Which of 16 crystals that contain scandium has an effective hole mass of 1.112 mₑ, within 0.070 mₑ? The effective hole mass is calculated with PBEsol in Quantum ESPRESSO 7.5, one candidate at a time. Known values of the minimum direct gap, from previous calculations, for all candidates:

| candidate | structure | minimum direct gap (eV) |
|---|---|---|
| Sc2Ga3BiN6 | P3m1 | 1.6 |
| YScAl2O6 | P-3m1 | 4.2 |
| Y2ScAlO6 | P-6m2 | 3.1 |
| CsScCl4 | P4_2/nmc | 4.6 |
| YSc2GaN4 | Pmmm | 0.5 |
| Y2Sc2GaInN6 | C2 | 1.5 |
| Sc2GaBN4 | Pm | 1.8 |
| ScZn2S3F | P-6m2 | 1.6 |
| Sc2GaN3 | P3m1 | 2.4 |
| YSc2GaN4 | I4/mmm | 0.4 |
| Sc2AlInN4 | Pmmm | 0.8 |
| YSc2GaN4 | R-3m | 1.4 |
| YSc2InN4 | I-4m2 | 0.7 |
| ScGaSb2 | P3m1 | 0.5 |
| ScGa5N6 | R3 | 2.2 |
| Sc3GaInN5 | Cm | 1.4 |

The search is guided by earlier results for crystals that contain scandium, in which a larger minimum direct gap mostly came with a larger effective hole mass.

For YSc2GaN4 (I4/mmm), the first candidate, the effective hole mass is 0.409 mₑ.

Since the value is below the target, the search moves to a larger minimum direct gap. Y2Sc2GaInN6, at 1.5 eV, yields 0.615 mₑ.

By a linear estimate, the target corresponds to a minimum direct gap of about 4.2 eV. Among the remaining crystals, YScAl2O6 at 4.2 eV is closest. It gives 1.151 mₑ.

This crystal is the one sought, and the search stops after three runs.